Target: a formation energy of -2.223 eV/atom, within 0.090 eV/atom. Candidates: 8 crystals of space group Cmm2. Each is calculated in turn with r2SCAN in VASP.

Known values of the mean nearest-neighbour distance, from earlier calculations:

```
candidate   mean nearest-neighbour distance (Å)
Si5Ge3                                    2.377
TaAgW2                                    2.735
Ti2VWS8                                   2.333
Mg3ZnSe2S2                                2.430
Ti2VWO8                                   1.937
TiGeSn2O8                                 1.946
Ti2VWSe8                                  2.489
TaAu3Te2S2                                2.493
```

Earlier results for crystals of space group Cmm2 suggest that a larger mean nearest-neighbour distance usually comes with a higher formation energy. The search uses this.

Si5Ge3 comes first. Its formation energy is 0.010 eV/atom.

The last result is too high. A smaller mean nearest-neighbour distance points to Ti2VWO8 (1.937 Å), which gives -2.888 eV/atom.

By a straight line through the two latest results, the target lies near a mean nearest-neighbour distance of 2.038 Å. TiGeSn2O8, at 1.946 Å, is nearest and gives -2.222 eV/atom.

This is the crystal that was looked for, so the search ends.